The question in this section is which of 11 crystals of the WC type has a basal-plane phonon-limited resistivity at 300 K of 12 μΩ cm, to within 1 μΩ cm. The basal-plane phonon-limited resistivity at 300 K was calculated one candidate at a time with PBEsol in the unnamed code.

The following table shows the Fermi velocity of each candidate, which was obtained in earlier calculations.

<table>
<tr><th>candidate</th><th>mean Fermi velocity (×10⁵ m/s)</th></tr>
<tr><td>MoN</td><td>6.44</td></tr>
<tr><td>LiPd</td><td>7.46</td></tr>
<tr><td>WP</td><td>6.89</td></tr>
<tr><td>ZnPt</td><td>7.12</td></tr>
<tr><td>NbS</td><td>5.79</td></tr>
<tr><td>GaAg</td><td>11.72</td></tr>
<tr><td>CdPd</td><td>7.80</td></tr>
<tr><td>VS</td><td>3.63</td></tr>
<tr><td>AgPd</td><td>6.80</td></tr>
<tr><td>WSi</td><td>4.91</td></tr>
<tr><td>AlRu</td><td>6.03</td></tr>
</table>

Previous results indicate that, for crystals of the WC type, those with a higher Fermi velocity tend to have a lower basal-plane phonon-limited resistivity at 300 K. I used this to select the candidates. The first candidate is WSi, and its basal-plane phonon-limited resistivity at 300 K comes out as 19 μΩ cm. As this is too high, a crystal with a higher Fermi velocity was needed, and WP, at 6.89 ×10⁵ m/s, gives 12 μΩ cm. Since this is within the tolerance, the search ended here with the crystal that was being looked for, having needed two runs.